At which share of In replaced by Al does the lattice parameter a of InP (zinc blende) reach 5.605 Å, within 0.020 Å? Calculations with MACE-MPA-0 in MACE answer this. Runs could be performed at 0, 25, 50, 75 and 100 % and at no other settings.

At 25 %, the first run yields 5.848 Å. With the result too high and no direction yet known, a second run is made at 0 %, giving 5.979 Å. The last two runs, joined by a straight line, point to about 71 %. The closest available setting, 75 %, gives 5.613 Å. Since this is within the tolerance of the target value, the search was complete after three runs.

In the table that follows, the runs discussed above are given in chronological order.

```
share replaced (%)  a (Å)
25                  5.848
0                   5.979
75                  5.613
```